Target: a density of 2.27 g/cm³, within 0.20 g/cm³, from a pool of 8 crystals of space group P312. Each run covers one candidate, using SevenNet-0 in SevenNet 0.13.0. Known values of mean atomic mass for all candidates:

```
candidate	mean atomic mass (u)
KAuSeO6	46
PbSbAsO6	56
SrMoSnO6	44
V6CN2	38
SrGeTeSe6	85
TiSnO4	38
Nb6CN2	66
TiGeO4	31
```

Guiding the search is a trend seen earlier in crystals of space group P312, whose members with a higher mean atomic mass mostly show a higher density.

For KAuSeO6, the first candidate, the result is 4.81 g/cm³.

Too high. Moving to a lower mean atomic mass, we try TiGeO4 (31 u) and get 2.31 g/cm³.

The search is therefore over: this crystal meets 2.27 g/cm³.